**Tuning the volume per atom of CdHg4Te5 (I-4m2) by biaxial strain in the (100) plane**

The question was at which biaxial strain in the (100) plane the volume per atom of CdHg4Te5 (I-4m2) reaches 35.3 Å³, within 0.1 Å³. We answered it with PET-OMat-S+D3(BJ) calculations in UPET. Runs were only possible at -1.5, -0.75, 0, +0.75 and +1.5 %.

Starting at 0 %, we obtained 35.1 Å³.

Because stretching a crystal usually gives it more volume and the last result was too low, the next setting followed directly: +0.75 %. Its run gave 35.4 Å³.

With that, the target was met and the search was closed.